# Selecting a crystal from crystals of three elements by its minimum direct gap

The aim of this numerical experiment is to find, among 12 crystals of three elements, one whose minimum direct gap is 1.81 eV within 0.10 eV. The minimum direct gap is calculated with revPBE in FLEUR, one candidate at a time. As a preliminary step, the crystal structures had been relaxed with LDA, and these structures were then used unchanged.

The table below gives the known mean atomic mass of all candidates.

| candidate | structure | mean atomic mass (u) |
|---|---|---|
| ZrTi3O8 | Cmmm | 30.2 |
| AlB2N3 | P6_3mc | 15.1 |
| ZnIn2Te4 | I-4 | 115.1 |
| PbTiO3 | P4mm | 60.6 |
| Zn2SeS | P3m1 | 60.4 |
| GeSnTe2 | Cm | 111.6 |
| Mg2ZnO3 | P-3m1 | 27.0 |
| Al2AsP | Pmn2_1 | 40.0 |
| HfTiO4 | P2_1/c | 48.4 |
| ZrGeO4 | I-4m2 | 38.0 |
| MgPbS2 | R3m | 73.9 |
| ScAlN2 | P3m1 | 25.0 |

Since earlier results for crystals of three elements show a smaller minimum direct gap mostly accompanying a higher mean atomic mass, this relation serves as a guide in the search.

1. The calculation for ZrGeO4, the first candidate, yields 3.72 eV.
2. This is too high, so the next candidate should have a higher mean atomic mass. We choose MgPbS2, whose mean atomic mass is 73.9 u, and obtain 1.81 eV.

Since the value falls inside the tolerance, the search ends here with this crystal as the one sought.